Our task is to find the strain along [111] under uniaxial stress at which Sc3SnB (Pm-3m) has a volume per atom of 19.63 Å³, within 0.02 Å³. Calculations with PBEsol, run in VASP, will answer it. Only the settings -2, -1, 0, +1 and +2 % are open to calculation, and no values in between can be tried.

The first run, at 0 %, gives 19.52 Å³. So far the value is too low. Physics gives a clear hint here: stretching a crystal usually gives it more volume. Following that hint, we move to +1 % and obtain 19.63 Å³. That is close enough to the target of 19.63 Å³, so we stop.